Selecting from films with (11-20) faces by ionisation energy

The task is to find, among 9 films with (11-20) faces, one whose ionisation energy is 5.047 eV within 0.090 eV. Calculations use r2SCAN in the unnamed plane-wave code, one crystal at a time. Structures were relaxed beforehand with LDA.

Known band gap of the candidates, from earlier calculations, is listed below.

```
candidate           crystal structure              film  band gap (eV)
Hg2AsI(11-20)                     R3m             6.7 Å           1.87
SiGe3(11-20)                      R3m  11.8 Å, H-capped           1.15
MgSiO3(11-20)                     R-3             7.1 Å           4.34
Si3Ge3Sn2C2(11-20)                R3m             3.7 Å           0.30
Al2InBSb4(11-20)                  R3m             8.4 Å           0.74
Ga5AsP2N2(11-20)                  R3m             3.6 Å           2.52
Ga2AsP(11-20)                     R3m             5.8 Å           0.44
MgSnTeS(11-20)                    R3m            14.2 Å           1.19
In2S3(11-20)                      R-3            12.9 Å           1.55
```

Guide for films with (11-20) faces, from earlier results: a larger band gap mostly comes with a higher ionisation energy. First: In2S3(11-20), with an ionisation energy of 6.870 eV. That is too high, so a crystal with a smaller band gap is next: Ga2AsP(11-20), at 0.44 eV. It gives 5.386 eV. The result exceeds the target, so the search moves to a smaller band gap: Si3Ge3Sn2C2(11-20) (0.30 eV) yields 4.704 eV. No match found. The expected band gap runs from 0.30 eV to 0.44 eV, based on the results so far and the search rule. No untried candidate lies in this interval. The nearest result was that of Ga2AsP(11-20), at 5.386 eV.